The question is which strain along [110] under uniaxial stress brings the volume per atom of ZnTe (zinc blende) to 28.796 Å³, within 0.040 Å³. It is answered by PBE calculations carried out with SIESTA. Runs are available at -4.5, -3, -1.5 and 0 % and at no intermediate or further settings.

The first run, at -4.5 %, gives 28.705 Å³. The result so far is too low. Since stretching a crystal usually gives it more volume, the next run used -1.5 %, which gave 29.120 Å³. With the target between the results at -4.5 % and -1.5 %, a run at -3 % is made next and gives 28.907 Å³. The search ends without a setting that fits. Between -4.5 % and -3 %, two neighbouring settings, the result passes 28.796 Å³, yet neither is close enough. The best is -4.5 % at 28.705 Å³. Interpolating linearly gives about -3.8 % for the target.